**Strain along [001] under uniaxial stress as a control on the uniaxial stress of NiSe (P4_2/mmc)**

The task was to find the strain along [001] under uniaxial stress that brought the uniaxial stress of NiSe (P4_2/mmc) to 2.2 GPa, within 0.4 GPa. Calculations were done with r2SCAN in VASP. The available runs covered -3, -1.5, +1.5 and +3 % and no other settings.

At -3 %, the first result was -3.7 GPa. Because more stretching needs more tensile stress, and the value so far was too low, we moved to +1.5 %. It gave 1.4 GPa. The previous step fell short, so +3 %, further along, came next. It gave 3.6 GPa. The target of 2.2 GPa fell between the results of two adjacent settings, +1.5 % and +3 %. Neither was within the tolerance, so the search found no setting. The closest result, 1.4 GPa, came from +1.5 %. A linear estimate placed the target near +2.0 %.